Aim of this series: pick out, from 8 crystals that contain gallium, a crystal with a minimum direct gap of 2.75 eV within 0.10 eV, calculating one candidate at a time with RPBE in SIESTA. Before these runs, the structures had been relaxed using PBEsol.

Listed below is the mean atomic mass of each candidate, known in advance.

| candidate | mean atomic mass (u) |
|---|---|
| Ga3In2BN6 (P3m1) | 44.47 |
| ScGaO3 (R32) | 32.54 |
| NbGaO4 (Cmmm) | 37.77 |
| Ga2O3 (Pbcn) | 37.49 |
| Sc2Ga3In3O12 (R3) | 41.78 |
| Ga5SbP4 (I-4) | 59.43 |
| Al5GaN6 (P3m1) | 24.06 |
| Al2Ga2InSb5 (R3m) | 91.70 |

Among crystals that contain gallium, a higher mean atomic mass had mostly gone with a smaller minimum direct gap in earlier results. The search was steered by this.

The search began with ScGaO3. Result: 4.07 eV. Since the value was too high, the next candidate needed a higher mean atomic mass. Ga5SbP4, at 59.43 u, was run and gave 1.74 eV. Fitting a straight line to the last two results pointed to a mean atomic mass of about 47.77 u. Next was Ga3In2BN6, with 44.47 u, the nearest available. Result: 0.84 eV. The result for Ga3In2BN6 moved away from the target, against the rule of thumb, so the mean atomic mass was not all that counted. The search went on. Result too low. Moved to a lower mean atomic mass with Ga2O3 (37.49 u): 2.78 eV. The value fell within the tolerance, so the search ended with this crystal.